## Screening crystals of space group Cm for a given band gap

Among 10 crystals of space group Cm, we look for a band gap of 1.376 eV within 0.060 eV, calculating one candidate after another with PW91 in GPAW. All crystals entered the calculations in structures previously relaxed with PBEsol.

The following table gives the known mean atomic mass for all candidates.

| candidate | mean atomic mass (u) |
|---|---|
| MgZn3O4 | 35.56 |
| Cd4SeS3 | 78.10 |
| AlIn2Sb2P | 88.52 |
| Ta2BiPTe4O4 | 98.02 |
| Ga2InSb3 | 103.26 |
| Zn3Al2GaIn3O12 | 40.77 |
| Hg3PbTe2Se2 | 152.76 |
| ZrCu | 77.39 |
| Al3GaIn2P6 | 47.18 |
| TaNbAsP | 94.94 |

Earlier results for crystals of space group Cm show that those with a higher mean atomic mass mostly have a smaller band gap. This guides the choice of candidates.

The first candidate is Ta2BiPTe4O4, and its band gap comes out as 0.274 eV.

The value is short of the target, so we pick MgZn3O4, whose mean atomic mass is lower at 35.56 u. The calculation gives 1.370 eV.

This is within the tolerance, so this crystal is the one sought.